We look for the thickness of a film with (110) faces that gives Ca4ZnO5 (I4/m) a mean nearest-neighbour distance of 2.180 Å, within 0.004 Å. Each run is a PET-MAD-S 1.6 calculation in UPET. Runs were possible at a fixed set of settings only. These were 5.3, 10.6, 15.9 and 21.1 Å.

A first calculation at 15.9 Å gives 2.206 Å.

The result is above the target. We need a second point to learn the direction. At 5.3 Å, we get 2.133 Å.

The target lies between the results at 5.3 Å and 15.9 Å. So we try 10.6 Å, which lies in between. It gives 2.178 Å.

This is close enough to the target of 2.180 Å. The search stops after three runs.

The following table gathers the runs described above, in the order they were done.

| thickness (Å) | mean nearest-neighbour distance (Å) |
|---|---|
| 15.9 | 2.206 |
| 5.3 | 2.133 |
| 10.6 | 2.178 |